**Crystals of space group Pm that contain phosphorus: locating a target Young's modulus**

Among 10 crystals of space group Pm that contain phosphorus, which has a Young's modulus of 78.37 GPa, within 2.00 GPa? We calculate the Young's modulus for one candidate after another with PET-MAD-S 1.6+D3(BJ) in UPET 0.3.1.

Values of mean nearest-neighbour distance for the candidates, known from earlier calculations, are given in the table.

```
candidate     mean nearest-neighbour distance (Å)
In4AsP3                                      2.55
In10SbAsP8                                   2.56
Al2In2SbAs2P                                 2.49
Ga2In2SbAsP2                                 2.45
AlIn5P6                                      2.48
In3SbAsP                                     2.61
Ga6SbAsP4                                    2.37
Al4AsP3                                      2.37
Ga4AsP3                                      2.36
Al6SbAsP4                                    2.39
```

In earlier results for crystals of space group Pm that contain phosphorus, crystals with a larger mean nearest-neighbour distance mostly have a lower Young's modulus. This rule, which applies to crystals of space group Pm that contain phosphorus, directs the search.

Start with Ga2In2SbAsP2. The result is 84.07 GPa. This result is too high. A crystal with a larger mean nearest-neighbour distance is tried next. That is AlIn5P6, with a mean nearest-neighbour distance of 2.48 Å. It gives 83.74 GPa. The value exceeds the target, so the choice moves to a larger mean nearest-neighbour distance. In4AsP3 (2.55 Å) gives 74.88 GPa. A straight line through the last two results puts the target at a mean nearest-neighbour distance of about 2.52 Å. Of the remaining candidates, Al2In2SbAs2P comes nearest (2.49 Å). It gives 78.34 GPa. Since this agrees with the target 78.37 GPa, the crystal sought has been found.